**Search among films that contain tellurium by ionisation energy**

Among 13 films that contain tellurium, a crystal with an ionisation energy of 5.87 eV within 0.09 eV is sought. The ionisation energy is calculated for one candidate at a time, with LAK in VASP 6.6.1. The geometries used here were obtained from an earlier relaxation with PBEsol. Values of band gap from earlier calculations are available for all candidates. They are given below.

| candidate | crystal structure | film | band gap (eV) |
|---|---|---|---|
| Cd5Te2SeS2(11-20) | R3m | 8.7 Å | 1.936 |
| Pb2TeSe(11-20) | R-3m | 8.9 Å | 1.286 |
| CdHgTeSe(11-20) | – | 9 Å, Se at the surface | 1.062 |
| GeSnTe2(010) | Cm | 4.3 Å | 0.524 |
| Pb5TeSe2S2(11-20) | R-3m | 8.6 Å | 1.459 |
| Cd2Hg3Te4Se(100) | Imm2 | 9.1 Å | 1.210 |
| CdHgTeS(11-20) | – | 9 Å, S at the surface | 0.904 |
| Mg2TeS(11-20) | – | 9 Å, S at the surface | 3.549 |
| In2TeS(100) | Pmn2_1 | 8.4 Å | 1.171 |
| Mg2TeSe(11-20) | – | 9 Å, Se at the surface | 3.496 |
| Sn3Te2Se(10-10) | P-3m1 | 15.1 Å | 0.214 |
| BiSbTe2Se(010) | Cm | 8.5 Å | 0.625 |
| MgTe(10-10) | P6_3mc | 7.9 Å | 2.646 |

Earlier results for films that contain tellurium show that those with a larger band gap mostly have a higher ionisation energy. For films that contain tellurium, this is used to guide the choice. The ionisation energy of In2TeS(100), taken first, comes out as 5.52 eV. A larger band gap is sought because the last value is too low. The candidate Pb5TeSe2S2(11-20) (1.459 eV) is taken and gives 4.79 eV. For Pb5TeSe2S2(11-20), the result departs from the target, against the expected tendency. This shows that more than the band gap is involved. The search proceeds. With the result too low, MgTe(10-10) is calculated next, as its band gap of 2.646 eV is larger. The value obtained is 5.92 eV. This crystal is therefore the one sought, and the search ends after three runs.